Among 11 crystals of four elements, we look for one whose mean nearest-neighbour distance is 2.657 Å, to within 0.020 Å. Each candidate is calculated separately with PET-MAD-S 1.6, using UPET 0.3.1.

Below, the candidates are listed with their mean atomic mass, which we know beforehand.

| candidate | structure | mean atomic mass (u) |
|---|---|---|
| W3MoSi7Ge | Cm | 76 |
| Cs2AgSbI6 | P4/mmm | 126 |
| Rb2CdSe2O6 | R-3m | 49 |
| Al3InP2N2 | Pm | 36 |
| InTlPN | R3m | 91 |
| Ga4Sb3As2N3 | Cm | 70 |
| LiAlPF | P6_3mc | 21 |
| Mg2SiSnAs4 | I-4 | 62 |
| Cd2GeSnAs4 | I-4 | 89 |
| Hf2Te2HF3 | Fmmm | 84 |
| ScAlAsP | Pmn2_1 | 44 |

In earlier results for crystals of four elements, crystals whose mean atomic mass is higher mostly have a mean nearest-neighbour distance that is larger. This gives us a reasonable order in which to try the candidates. The calculation for Cs2AgSbI6 comes first and gives 3.188 Å. That lies above the target, so we look for a lower mean atomic mass. The choice is Hf2Te2HF3, whose mean atomic mass is 84 u, and the result is 2.220 Å. From a linear estimate based on the last two runs, the target should lie at a mean atomic mass near 103 u. The closest candidate left is InTlPN, with 91 u. Its result is 2.332 Å. At this point the search has found no crystal that fits. The wanted mean atomic mass should lie between 91 u and 126 u, as the results and the guiding rule indicate, and no candidate left to try lies in that range. Across three runs, the closest value was 2.332 Å, for InTlPN.